Sought is the biaxial strain in the plane normal to [001] at which K2S (antifluorite) has a band gap of 2.36 eV, within 0.01 eV. Calculations with PBE in the unnamed code are used. Only -2, -0.5, 0 and +2 % are supported as settings for new runs.

At 0 %, a value of 2.32 eV is obtained. Too low. A second run at -0.5 % is needed to establish the direction and gives 2.33 eV. Linear estimation from the last two runs gives about -2.00 %. The run is made at -2 %, the closest available, with the result 2.36 eV. Since the target is reached within the tolerance, the search is complete.